Using SevenNet with SevenNet-0, the volume per atom is calculated for one of 12 crystals that contain magnesium after another, until one comes within 0.700 Å³ of 16.138 Å³.

The mean atomic mass of each candidate is already known and listed below.

| candidate | mean atomic mass (u) |
|---|---|
| SrMg2CO (P3m1) | 33 |
| MgMnGe (P4/nmm) | 51 |
| Ca3MgO4 (P4/mmm) | 26 |
| MgZnHg2Te4 (Pmm2) | 125 |
| Mg3CdGe4O8 (Pm) | 38 |
| MgZnF4 (I4_1/amd) | 28 |
| Cs3Mg3BrCl8 (Cm) | 56 |
| MgCd3Se2S2 (Amm2) | 73 |
| Mg4ZnO5 (R-3m) | 24 |
| CaMg2Sn2S5 (I4/mmm) | 49 |
| Mg2HgSn2S5 (I4/mmm) | 65 |
| Mg2SnSe3 (P-3m1) | 67 |

Earlier results for crystals that contain magnesium show that those with a higher mean atomic mass mostly have a larger volume per atom, which helps guide the choice. The first candidate is Cs3Mg3BrCl8, and its volume per atom comes out as 29.316 Å³. That is above the target. Next comes Ca3MgO4, with a lower mean atomic mass of 26 u, and it gives 13.178 Å³. A straight line through the last two results puts the target at a mean atomic mass of about 32 u. Of the candidates left, SrMg2CO comes nearest, at 33 u, and gives 15.838 Å³. That matches 16.138 Å³ within the tolerance, so this crystal is the one sought, found after three runs.